Using SevenNet-0 in SevenNet 0.13.0, I went through 14 crystals of space group Fm-3m that contain oxygen one at a time to find one with a volume per atom of 14.366 Å³, allowing 0.060 Å³.

I already had the mean atomic mass for all candidates:

| candidate | mean atomic mass (u) |
|---|---|
| Sr2HfSnO6 | 56.8 |
| Sr2TiSnO6 | 43.8 |
| CsRbSb2O6 | 55.8 |
| ZrTiGe2O6 | 38.0 |
| Sr2TiPbO6 | 52.6 |
| Sr2ZrSnO6 | 48.1 |
| CaNb2O6 | 35.8 |
| ZrRuPb2O6 | 70.3 |
| Sr2CuBiO6 | 54.4 |
| BaSrNb2O6 | 50.7 |
| BaCaHf2O6 | 63.0 |
| Ba6SnPbO2 | 118.2 |
| Sr2TiTaO6 | 50.0 |
| Sr2CuAsO6 | 41.0 |

Among crystals of space group Fm-3m that contain oxygen, earlier results showed mean atomic mass and volume per atom mostly rising together: a higher mean atomic mass usually meant a larger volume per atom. This guided the choice.

I started with Sr2CuBiO6, which gave 13.712 Å³.

Since the value was too low, I went for CsRbSb2O6, with a higher mean atomic mass of 55.8 u. It came out at 14.196 Å³.

That was too low, so I took a crystal with a higher mean atomic mass next: Sr2HfSnO6, with a mean atomic mass of 56.8 u. It gave 14.042 Å³.

The step to Sr2HfSnO6 led away from the target, against expectation, so the mean atomic mass did not tell the whole story. The search continued. Since the value was too low, I went for BaCaHf2O6, with a higher mean atomic mass of 63.0 u. It came out at 14.349 Å³.

With this crystal inside the tolerance, the search was complete after four runs.